HfSiO4 (P-42_1m): vary pressure until the volume per atom is 9.88 Å³ (tolerance 0.04 Å³). Calculated with PBEsol using GPAW. Runs are available only at 0, 2.5, 5 and 10 GPa.

First run at 0 GPa gives 10.15 Å³. Value so far is too high. Since pressure lowers the volume per atom, the next setting is 5 GPa, which gives 9.95 Å³.

Still short of the target. Further on at 10 GPa gives 9.77 Å³. The two neighbouring settings 5 GPa and 10 GPa bracket the target of 9.88 Å³, yet both results are outside the tolerance, so the search stops here. Nearest result: 9.95 Å³, for 5 GPa. Linear estimate of where the target would be reached: 6.9 GPa.

Summary of all runs above, oldest first:

```
pressure (GPa)  volume per atom (Å³)
0                              10.15
5                               9.95
10                              9.77
```